**Tuning the volume per atom of CdCu2Sn3O6 (P4mm) by varying the biaxial strain in the (001) plane**

This search looked for the biaxial strain in the (001) plane that gave CdCu2Sn3O6 (P4mm) a volume per atom of 14.527 Å³, within 0.010 Å³. The volume per atom was calculated with PBE+D3(BJ), using VASP 6.6.1. We were able to run the calculations at -2.25, -1.5, -0.75 and 0 % and at no other settings.

The first run, at -0.75 %, gave 14.679 Å³. At this point the value was too high. From physics, stretching a crystal usually gives it more volume. Following this, -2.25 % was run next and gave 14.528 Å³. This was within the tolerance of the target, so the search ended.